Among 9 crystals of space group Pm that contain nitrogen, we look for one whose band gap lies within 0.09 eV of 0.88 eV. The calculations use the unnamed code at the PBEsol level, one candidate at a time.

The table below gives the known mean atomic mass of every candidate.

```
candidate      mean atomic mass (u)
ScAl2GaN4                        28
Sc4GaInN6                        37
Sc3AlN4                          27
SiGeSn4N8                        49
YAl2GaN4                         34
AlGaBN3                          25
Sc4AlGaIn4N10                    44
SiGeSnN4                         39
Sc3Al5N8                         24
```

In earlier results for crystals of space group Pm that contain nitrogen, crystals whose mean atomic mass is higher mostly have a band gap that is smaller. This trend steers the search. The first candidate is Sc3Al5N8, with a calculated band gap of 3.20 eV. Too high. The next choice is SiGeSn4N8, whose mean atomic mass of 49 u is higher, and it yields 0.82 eV. As this falls within the tolerance, the search ends with this crystal after two runs.